**The longitudinal speed of sound of crystals that contain copper: finding a suitable crystal**

Which of 10 crystals that contain copper has a longitudinal speed of sound of 5.541 km/s, within 0.090 km/s? To answer this, we calculate the longitudinal speed of sound of one candidate after another with MACE-MPA-0 in MACE.

Earlier work has established the volume per atom of all candidates. The values are as follows.

| candidate | volume per atom (Å³) |
|---|---|
| Zn2CdCuO4 (Pm) | 13.3 |
| Cu5W (R-3c) | 12.6 |
| ZnCu2PbTe4 (Aem2) | 30.8 |
| CdCu5O6 (P3m1) | 12.4 |
| CuPdSnBi (P3m1) | 21.3 |
| CoNi2Cu2 (R3m) | 11.3 |
| LiCuPt2O6 (R32) | 10.5 |
| MgZnCu2O4 (Pmmm) | 9.7 |
| Co2CuRu (P-6m2) | 12.1 |
| Ni2CuSn (Pmmm) | 13.3 |

Since earlier results for crystals that contain copper show that a larger volume per atom mostly accompanies a lower longitudinal speed of sound, we let the volume per atom guide the choice.

We begin with CdCu5O6, for which the calculation gives 4.786 km/s.

The result falls short of the target. We therefore turn to MgZnCu2O4, whose volume per atom is smaller at 9.7 Å³, and obtain 6.267 km/s.

A straight line through the last two results puts the target at a volume per atom of about 11.0 Å³. Of the remaining candidates, CoNi2Cu2 comes nearest (11.3 Å³), and it gives 5.506 km/s.

This crystal is therefore the one sought, and the search ends here.